# Looking through crystals of space group P4/nmm to match a required shear modulus

The question was which of 14 crystals of space group P4/nmm would reach a shear modulus of 63 GPa, to within 5 GPa. To answer it, the shear modulus was calculated for one candidate after another with PET-MAD-S 1.6, using UPET 0.3.1.

For each candidate, the volume per atom was known from earlier calculations. The values were as follows.

| candidate | volume per atom (Å³) |
|---|---|
| BaCuTe2 | 30.806 |
| Mg4SiGe | 21.307 |
| WSiGe | 14.206 |
| SrAgSeCl | 24.492 |
| NaMgBi | 28.900 |
| NaMgP | 21.234 |
| NaAgSe | 21.929 |
| SrCaO2 | 15.629 |
| PdMoGe | 15.665 |
| HfTiN2 | 10.747 |
| NaMgSb | 27.200 |
| NaMgAs | 22.732 |
| WSe3 | 32.271 |
| WSiAs | 15.278 |

Earlier results showed a trend for crystals of space group P4/nmm: those with a larger volume per atom mostly had a lower shear modulus. This guided which candidate was tried. The first candidate was SrAgSeCl, with a calculated shear modulus of 19 GPa. Because the result was too low, the search turned to a smaller volume per atom. PdMoGe, with a volume per atom of 15.665 Å³, gave 25 GPa. This was too low, so a crystal with a smaller volume per atom was chosen next: HfTiN2, whose volume per atom was 10.747 Å³. It gave 139 GPa. The last two results, joined by a straight line, pointed to a volume per atom of about 14.026 Å³. The next candidate was therefore WSiGe, with 14.206 Å³, and it gave 152 GPa. The result for WSiGe did not follow the rule of thumb and moved away from the target. Other factors besides the volume per atom must have played a part, and the search went on. Because the result was too high, the search turned to a larger volume per atom. SrCaO2, with a volume per atom of 15.629 Å³, gave 66 GPa. Since this was close enough to 63 GPa, this crystal was the one looked for and the search ended after five runs.